**Finding the pressure that gives TiWO5 (I4mm) a target lattice parameter c**

At what pressure does the lattice parameter c of TiWO5 (I4mm) reach 8.7467 Å, within 0.0600 Å? We answer this with LDA calculations in VASP 6.6.1. Only 0, 4, 8, 12 and 16 GPa can be used as settings for the runs.

The run at 4 GPa comes out at 8.9910 Å.
Pressure usually shortens the lattice parameters, as is well established. With the value too high, the search moves to 8 GPa and obtains 8.7602 Å.
That is within the tolerance of the target, so the search stops here.